Picking one of the crystals of space group R3m by its maximum zone-centre phonon frequency without LO shift

We search 12 crystals of space group R3m for a maximum zone-centre phonon frequency without LO shift of 417.4 cm⁻¹, allowing a deviation of 20.0 cm⁻¹. The calculations, one candidate at a time, use SevenNet-0+D3(BJ) in SevenNet 0.13.0.

Before starting, we gather the bulk modulus of each candidate from earlier calculations in the following table.

```
candidate    bulk modulus (GPa)
InCdBiTe                  38.99
InSbTeSe2                 42.27
ZnGaTlO4                 156.39
AlGaIn2Sb4                44.72
GaIn4P5                   64.77
InCdAsTe                  42.08
BiSb3Te3Se3               42.76
AlIn4P5                   67.39
ScSbTeSe2                 42.39
Ga5As4P                   67.19
LaScSb2O6                 59.75
GaInS2                    35.51
```

Among crystals of space group R3m, earlier results show that the maximum zone-centre phonon frequency without LO shift is mostly higher when the bulk modulus is higher, which gives us a sensible order in which to test the candidates.

We start with BiSb3Te3Se3, whose maximum zone-centre phonon frequency without LO shift comes out as 171.4 cm⁻¹.

That falls short of the target, so we move to AlIn4P5, which has a higher bulk modulus of 67.39 GPa. The calculation gives 409.1 cm⁻¹.

This matches the target of 417.4 cm⁻¹, so the search stops after two runs.